## Finding the thickness of a film with (100) faces that gives TiCd (P4/nmm) a chosen mean nearest-neighbour distance

Using PBEsol in VASP 6.6.1, we look for the thickness of a film with (100) faces at which TiCd (P4/nmm) has a mean nearest-neighbour distance of 2.7444 Å, give or take 0.0008 Å. The workflow can run calculations only at 5.7, 7.2, 8.6 and 10 Å.

The search begins with a run at 7.2 Å, which gives 2.7508 Å. Since the result is too high and a single point says nothing about the direction, we add a run at 10 Å, which gives 2.7617 Å. Since the last step went the wrong way, we switch to 5.7 Å and get 2.7448 Å. This meets the target within the tolerance, and the search is complete after three runs.